Task: find which of 9 crystals of three elements has a band gap of 0.7 eV, within 0.1 eV. Band gap calculated one candidate at a time with PBEsol in Quantum ESPRESSO. Geometry from a prior relaxation with LDA.

Known mean atomic mass for all candidates:

```
candidate        mean atomic mass (u)
Zr3HfO8 (C222)                     48
Ga4InN5 (R3m)                      46
GaAlN2 (P3m1)                      31
InBAs2 (R3m)                       69
ScIn5N6 (P31m)                     59
ZnSiN2 (Pna2_1)                    30
KNaH2 (P4/mmm)                     16
LiNbO3 (C2/m)                      30
Zr5CN4 (R-3m)                      52
```

Previous results for crystals of three elements: higher mean atomic mass, mostly smaller band gap. Used to order the candidates.

The first candidate, ZnSiN2, gives 3.6 eV.

Too high, so the search moves to a higher mean atomic mass. ScIn5N6, with 59 u, gives 0.7 eV.

This crystal fits. No further candidates checked.